The aim here is to find the share of Pb replaced by Ag for which Pb (bcc) has a volume per atom of 24.21 Å³, to within 0.70 Å³. Calculations were carried out with VASP 6.6.1 at the r2SCAN level. Runs are available at 0, 25, 50, 75 and 100 % and at no other settings.

The initial setting of 75 % results in 20.14 Å³. This is too low, and since a single run does not indicate which direction to take, a second run was performed at 100 %. It gives 17.43 Å³. The last step went in the wrong direction, so the next run was made on the other side, at 25 %. It gives 27.83 Å³. The last two values, joined by a straight line, point to about 51 %. Since 50 % is the closest available setting, it was used next and gives 23.85 Å³. With the target of 24.21 Å³ now matched within the tolerance, the search ends after four runs.